Using PBE in VASP 6.6.1, we go through 14 crystals that contain tin one by one, looking for a volume per atom of 19.36 Å³ within 0.50 Å³. The mean atomic mass of each candidate is known beforehand and is shown below.

```
candidate,structure,mean atomic mass (u)
Sn2Pb5Se2S5,R3m,113.69
Dy2Co3Si3Sn2,Ibam,82.35
NiAuSn2,R3,123.27
ScSn3As4,Pm-3m,87.60
NiAg2Sn,Heusler,98.29
Mn2HgSn2,Cmce,109.58
La3Ni8Sn4,P6_3mc,90.74
GeSnO4,P2_12_12,42.56
Sn5Se3S2,R-3m,89.46
MgSiGeSnN4,P1,37.47
Mg2Fe2SnSb,Pnma,66.80
AgAu5Sn6,P-3m1,150.41
CuAuSn2,Pnnm,124.48
V2MnSnC,P4/mmm,57.51
```

In earlier results for crystals that contain tin, the ones whose mean atomic mass is higher mostly have a volume per atom that is larger, so the mean atomic mass is a useful guide here.

Our first calculation is for MgSiGeSnN4 and gives 12.92 Å³. Below the target. ScSn3As4 has a higher mean atomic mass, 87.60 u, and gives 23.70 Å³. A straight line through the last two results puts the target at a mean atomic mass of about 67.42 u. Of the candidates left, Mg2Fe2SnSb comes nearest (66.80 u), and it gives 19.01 Å³. So this is the one, and no further candidates need checking.